My aim was to find the share of S replaced by Se for which the lattice parameter b of Mg2GaAgS4 (Pmn2_1) comes to 6.7767 Å with an accuracy of 0.0200 Å. I did this with PET-MAD-S 1.6 in UPET. My calculations are limited to the settings 0, 37.5, 50, 87.5 and 100 %.

My first run, at 37.5 %, gave 6.9282 Å. The value was above the target, but with only one run I did not know in which direction to change the setting. I therefore tried 87.5 % next and got 7.0973 Å.

To correct the wrong direction of the last step, I ran 0 % next and obtained 6.7796 Å. The result is within the tolerance, which ended the search after three runs.